**Which of the crystals of space group P3m1 has the wanted Debye temperature**

Among 12 crystals of space group P3m1, the aim is one with a Debye temperature of 170.3 K, within 20.0 K. Candidates are calculated one after another with MACE-MPA-0+D3(BJ) in MACE.

The mean atomic mass of each candidate is already known and is listed below.

```
candidate	mean atomic mass (u)
YAlN2	36
GaAlP2	40
Al2CS	25
AlGa2AsP2	51
Cd3Hg3Se5S	114
Al3AsP2	36
ZnCd2Te2S	96
GaAlAs2	62
YGaO3	41
GaAlSb2	85
GaAlN2	31
Zn2PI	72
```

In earlier results for crystals of space group P3m1, the Debye temperature was mostly lower where the mean atomic mass was higher. I took this as the guide for the search.

The search begins with YGaO3, whose Debye temperature is 360.7 K. The value is too high, so a higher mean atomic mass is needed. Zn2PI, at 72 u, gives 162.9 K. So the answer is Zn2PI: its value of 162.9 K is close enough to 170.3 K.